# TiS (WC type): share of Ti replaced by Hf required for a specified volume per atom

This search looks for the share of Ti replaced by Hf that brings the volume per atom of TiS (WC type) to 16.288 Å³, to within 0.100 Å³, using PBEsol calculations in VASP. Only the settings 0, 12.5, 50, 75 and 100 % are supported for runs.

The first run, at 12.5 %, gives 14.645 Å³. The result lies below the target. To find the direction, a second run at 75 % is needed, and it gives 16.097 Å³. Not far enough yet, so the search continues in the same direction to 100 %, which gives 16.583 Å³. Between 75 % and 100 % the result passes the target of 16.288 Å³, but both values stay outside the tolerance and no further setting is available. The best result is 16.097 Å³, at 75 %. A straight line through the two results reaches the target at about 85 %.

The table below lists all runs described above, in the order in which they were made.

```
share replaced (%)	volume per atom (Å³)
12.5	14.645
75	16.097
100	16.583
```